# Setting the lattice parameter c of TiWS4 (Imma) by adjustment of the pressure

To find the pressure that brings the lattice parameter c of TiWS4 (Imma) to 8.88 Å within 0.03 Å, a series of PBEsol calculations was run in CP2K. Calculations are, however, available only at 0, 5, 10, 15 and 20 GPa, so the answer must be drawn from these settings alone.

Starting at 0 GPa, one obtains 9.46 Å. Because pressure usually shortens the lattice parameters, a value that is too high indicates which side of the range to explore. The next run, at 10 GPa, yields 9.11 Å. A straight line through the last two runs reaches the target at about 16.6 GPa. The nearest available setting is 15 GPa, which gives 8.99 Å. Drawing a straight line through the two most recent results, one expects the target at roughly 19.6 GPa. At 20 GPa, the nearest available setting, the value is 8.89 Å. This agrees with the target of 8.88 Å to within the tolerance, and the search ends after four runs.